### Finding a target mean nearest-neighbour distance among crystals that contain antimony

The task is to find, among 12 crystals that contain antimony, one with a mean nearest-neighbour distance of 2.9002 Å, to within 0.0400 Å. Each candidate is calculated separately with r2SCAN in the unnamed code.

The table below lists each candidate with its mean atomic mass, which is known in advance.

| candidate | mean atomic mass (u) |
|---|---|
| Al2InSb3 (Cm) | 89.0 |
| GaB5Sb6 (Cm) | 71.2 |
| AlGa2InSb4 (Pm) | 96.0 |
| AuSnSb (P2_13) | 145.8 |
| Cd2Ge2Sb3P (C2) | 95.8 |
| GaIn7Sb7P (Cm) | 109.8 |
| GaAg6Sb (Pmm2) | 104.8 |
| Li2YSbTeSe3 (Pm) | 73.6 |
| AlIn3Sb3As (R3m) | 101.5 |
| La3Pt3Sb4 (I-43d) | 148.9 |
| Li2NbSbO6 (R-3) | 32.5 |
| Ga3SbN4 (Cm) | 48.4 |

For crystals that contain antimony, previous results suggest a simple guide: where the mean atomic mass is higher, the mean nearest-neighbour distance is mostly larger as well. The candidates are picked with this in mind.

1. We begin with AuSnSb. Its mean nearest-neighbour distance comes out as 2.7741 Å.
2. That is too low, so the next candidate has a higher mean atomic mass: La3Pt3Sb4, with 148.9 u. It gives 2.8810 Å.

The search ends with this crystal, after two runs.